Target: a density of 7.69 g/cm³ for BaSn2PbO6 (Amm2), within 0.01 g/cm³. The setting varied is biaxial strain in the (001) plane, and the density is calculated with PET-OMat-S using UPET 0.3.1. Runs are available only at -1, -0.5, 0, +0.5 and +1 %.

The first run, at 0 %, gives 7.74 g/cm³. Current result: too high. It is known that stretching a crystal usually lowers its density. That points to +0.5 %, which gives 7.69 g/cm³. That is within tolerance of the target, so the search stops here.